The runs below search 11 films with (010) faces for one with an ionisation energy of 5.20 eV, within 0.10 eV. Candidates are taken in turn, and each is calculated with WC in SIESTA. Structural relaxation was done in a separate, earlier step with PBEsol, and the values here were computed on the resulting structures. For each candidate, the band gap is already available from earlier calculations and is collected in the table that follows.

```
candidate	crystal structure	film	band gap (eV)
Ge5Sn(010)	Imm2	12.4 Å, H-capped	0.3
La2ScInO6(010)	P2_1/c	5.9 Å	2.9
ZnCdHgTe3(010)	Imm2	6.7 Å	1.5
Si4GeSn(010)	Cm	6.0 Å, H-capped	1.4
TiGeO4(010)	Cmmm	6.4 Å	1.8
Ga2Se3(010)	–	12 Å, Se at the surface	1.3
AlGa2Sb2As(010)	Imm2	8.5 Å	0.7
SiC(010)	Cm	5.9 Å	0.2
Ba2LaNbO6(010)	C2/m	6.1 Å	2.8
ZrTiO4(010)	P2_1/m	3.6 Å	3.5
AlIn2As3(010)	Imm2	6.3 Å	0.4
```

Among films with (010) faces, earlier results indicate that a larger band gap mostly goes with a higher ionisation energy, so the search was steered by the band gap of each candidate.

1. A first calculation, for AlIn2As3(010), returns 4.95 eV.
2. The value falls short, so AlGa2Sb2As(010) is calculated next, as its band gap of 0.7 eV is larger. This gives 4.59 eV.
3. Contrary to the rule of thumb, AlGa2Sb2As(010) took the value further from the target. The band gap evidently does not decide the outcome by itself, and the search goes on. Since the value lies below the target, the search moves to a larger band gap and takes Ga2Se3(010) (1.3 eV), which yields 5.24 eV.

With this the search ended, since this crystal meets the target of 5.20 eV, after three runs in total.